Among 10 crystals that contain manganese, one with a maximum atomic spin moment of 3.428 μB (tolerance 0.100 μB) is sought. Each candidate is calculated in turn with PBE in VASP 6.6.1.

Earlier calculations give the volume per atom of each candidate:

```
candidate           volume per atom (Å³)
MnIn2FeO6 (P-6m2)                   12.1
MnNiSi (Pnma)                       11.9
MnGeN2 (P3m1)                       11.3
Y2Mn11Co6C3 (R-3m)                  11.9
Ba2Mn2BiSb3 (Immm)                  31.3
Mn2Au2P (Cccm)                      16.6
MnCoSb4 (P2/m)                      21.3
MnCr2B (Pnma)                       10.0
BaMnGe (P4/nmm)                     29.6
Ta7Mn3B8 (P6/mmm)                   10.9
```

For crystals that contain manganese, earlier results link a larger volume per atom mostly to a larger maximum atomic spin moment. The next candidate is picked accordingly. Start with Ba2Mn2BiSb3: 3.792 μB. To come down, the search turns to a smaller volume per atom: BaMnGe (volume per atom 29.6 Å³) yields 3.412 μB. This is the crystal sought. The search took two runs.